To find out which strain along [001] under uniaxial stress gives SnAs (rock salt) a phonon-limited resistivity at 300 K of 8.21 μΩ cm, within 0.20 μΩ cm, we carry out a series of PBEsol calculations in the unnamed code. Calculations are available only at the following settings: -1, 0, +1 and +2 %.

Starting at 0 %, the result is 7.48 μΩ cm. The value is too low, and the direction to move is not yet known, so a second run follows at -1 %. It yields 7.23 μΩ cm.

The result moved the wrong way, so the next run lies on the other side, at +1 %, and gives 7.91 μΩ cm. Drawing a straight line through the two most recent results, the target lies at roughly +1.9 %. At the nearest setting, +2 %, the result is 8.68 μΩ cm. No available setting reaches the target of 8.21 μΩ cm within the tolerance. The neighbouring settings +1 % and +2 % give results on either side of the target, but both fall outside it. The closest is +1 %, with 7.91 μΩ cm. A straight line between the two results would reach the target at about +1.4 %.